The search concerns Zr2HfTiO8 (C222) and asks which biaxial strain in the (010) plane brings its minimum direct gap to 6.08 eV, within 0.04 eV. The answer is obtained from DSH calculations in VASP 6.6.1. All calculations used structures that had previously been relaxed with PBEsol. Calculations are available only at -3, -1.5, 0, +1.5 and +3 %.

Starting at -3 %, the calculation gives 6.33 eV. A value that is too high at the very edge of the range leaves only one direction open. Accordingly, -1.5 % is tried next, with a result of 6.10 eV. The value is thus close enough to the target of 6.08 eV, and the search concludes.